The question: which of 17 crystals of three elements has a minimum direct gap of 4.865 eV, within 0.200 eV? We calculate the minimum direct gap with PBE in the unnamed plane-wave code, one candidate at a time.

The table lists the formation energy of each candidate, as known from earlier calculations.

```
candidate  structure  formation energy (eV/atom)
Al6BiSb5       P-4m2                       -0.13
HfGeO4         P-4m2                       -2.27
ZnHg2Se3          C2                       -0.31
MgHgS2         P-4m2                       -0.78
PbSO4         Pmn2_1                       -1.43
KSn2Cl5       I4/mcm                       -1.31
TiSiO4       P-42_1m                       -2.73
CsBiO2          C2/c                       -1.33
CaWO4       I4_1/amd                       -2.64
Si14GeSn       P-4m2                        0.05
Ga7As6P          R3m                       -0.36
Al2CS            R3m                       -0.48
ScAlO3          C2/c                       -3.15
ZrSiO4      I4_1/amd                       -3.12
Ga3InN4         P3m1                       -0.25
MgCo2O4       spinel                       -1.54
Zr3HfS8        P-4m2                       -1.34
```

The choice is guided by earlier results for crystals of three elements, in which those with a higher formation energy mostly have a smaller minimum direct gap.

The first candidate is CsBiO2, and its minimum direct gap comes out as 2.396 eV. That is too low, so next we take a crystal with a lower formation energy: ZrSiO4, whose formation energy is -3.12 eV/atom. It gives 4.801 eV. This is the crystal we were looking for, found after two runs.